### Search for the pressure at which Mg7ZnO8 (P2/m) reaches a target density

Sought: the pressure at which Mg7ZnO8 (P2/m) has a density of 4.05 g/cm³, within 0.01 g/cm³. Calculated with rigid-ion Morse in LAMMPS. The settings open to calculation are 0, 1.5, 3 and 4.5 GPa, and no others.

Starting at 0 GPa gives 3.98 g/cm³.
The current value is too low. It is known that pressure raises the density. The next setting is therefore 1.5 GPa, giving 4.02 g/cm³.
A linear estimate through the last two results gives about 2.6 GPa. Nearest available is 3 GPa: 4.05 g/cm³.
This is within the tolerance. The search is complete after three runs.

Each run described above appears in the following table, in chronological order.

```
pressure (GPa)  density (g/cm³)
0                          3.98
1.5                        4.02
3                          4.05
```